### Looking through crystals that contain barium for a given band gap

Our task is to find, among 8 crystals that contain barium, a crystal with a band gap of 2.7 eV, within 0.1 eV. Each candidate gets its own PBEsol calculation in VASP. We know the formation energy of every candidate from earlier calculations. The table shows them.

<table>
<tr><th>candidate</th><th>structure</th><th>formation energy (eV/atom)</th></tr>
<tr><td>Ba3SrBiSb</td><td>Imm2</td><td>−0.8426</td></tr>
<tr><td>Ba3P4</td><td>Fdd2</td><td>−1.0179</td></tr>
<tr><td>Ba3SrTi2O8</td><td>Amm2</td><td>−3.1370</td></tr>
<tr><td>Ba3VRhO7</td><td>I4mm</td><td>−2.3562</td></tr>
<tr><td>Ba2LuSbO6</td><td>Fm-3m</td><td>−2.8448</td></tr>
<tr><td>Ba3SrSn2O8</td><td>Cm</td><td>−2.4899</td></tr>
<tr><td>BaCd2P2</td><td>P-3m1</td><td>−0.6158</td></tr>
<tr><td>BaSrVSbO6</td><td>F-43m</td><td>−2.4017</td></tr>
</table>

If we look at earlier results for crystals that contain barium, a higher formation energy mostly comes with a smaller band gap. We choose the next candidate with that in mind.

We start with Ba3SrBiSb, and its band gap comes out at 0.0 eV. That is too low, so we pick a crystal with a lower formation energy: Ba2LuSbO6, at −2.8448 eV/atom, which gives 3.5 eV. If we draw a straight line through the last two points, the target sits near a formation energy of −2.3872 eV/atom. The closest remaining candidate is BaSrVSbO6, at −2.4017 eV/atom, and it gives 0.0 eV. Fitting a straight line to the last two results, we land at a formation energy of roughly −2.7435 eV/atom. Among those left, Ba3SrSn2O8 is closest with −2.4899 eV/atom, and it gives 2.8 eV. We hit the target with Ba3SrSn2O8, at 2.8 eV, after four runs.